We ask at which biaxial strain in the (010) plane the strain normal to the plane of AlGaPN (Pmm2) reaches 0.297 %, within 0.060 %, and answer this with calculations using PBE in Quantum ESPRESSO. We restrict the runs to -1, -0.5, +0.5 and +1 %, and no intermediate settings are computed.

We begin at -1 % and obtain 0.625 %. The search now has a value that is too high. Because a crystal that is stretched in a plane usually gets thinner across it, it turns to +0.5 %, and this run produces -0.322 %. From the last two runs, a linear estimate gives about -0.48 %. The nearest setting we can use is -0.5 %, which yields 0.297 %. The value now falls within the tolerance, which ends the search after three runs.